Here we search for the strain along [010] under uniaxial stress that gives TaNb3As2P2 (Cm) a volume per atom of 16.77 Å³, within 0.01 Å³, using PBE in VASP. Only the settings -2.4, -1.6, -0.8 and 0 % are available for runs.

The search begins at 0 %, which gives 16.82 Å³. Because stretching a crystal usually gives it more volume, a value that is too high points to -1.6 %. That run gives 16.73 Å³. A linear estimate from the last two runs points to about -0.89 %, so we run at -0.8 %, the closest setting, and get 16.77 Å³. That is close enough to 16.77 Å³, so we stop.